We want to find the share of O replaced by F at which the lattice parameter a of Gd2SeO2 (P-3m1) comes to 3.852 Å, to within 0.002 Å, using PBEsol calculations in the unnamed plane-wave code. Only the settings 0, 8.33, 16.67 and 25 % are available for runs.

Our first calculation was done at 8.33 %. It gives 3.867 Å. Too high, and with one run we do not know in which direction to change the setting. The second run, at 25 %, gives 3.892 Å. That moved away from the target, so we turned around and ran 0 %, which gives 3.852 Å. This result is inside the tolerance, so the search is complete.